The aim is to find, among 9 crystals with the fluorite structure, a crystal whose maximum zone-centre phonon frequency without LO shift is 1334.8 cm⁻¹ to within 40.0 cm⁻¹. Each candidate is calculated in turn with PET-MAD-S 1.6 using UPET 0.3.1. From earlier calculations, the volume per atom of each candidate is already known:

```
candidate  volume per atom (Å³)
HfO2                     10.755
ZrO2                     10.944
TiH2                      7.222
PbF2                     17.365
CoSi2                    12.471
LuH2                     10.284
TiO2                      9.211
AuSn2                    25.536
LaN2                     15.922
```

Since earlier results for crystals with the fluorite structure show that a larger volume per atom mostly comes with a lower maximum zone-centre phonon frequency without LO shift, that relation is used to decide which candidate to try.

The first candidate is TiO2, and its maximum zone-centre phonon frequency without LO shift comes out at 588.2 cm⁻¹. As the result lies below the target, the search continues with TiH2, where the volume per atom is smaller at 7.222 Å³, and obtains 1326.3 cm⁻¹. That matches the target of 1334.8 cm⁻¹, and the search ends after two runs.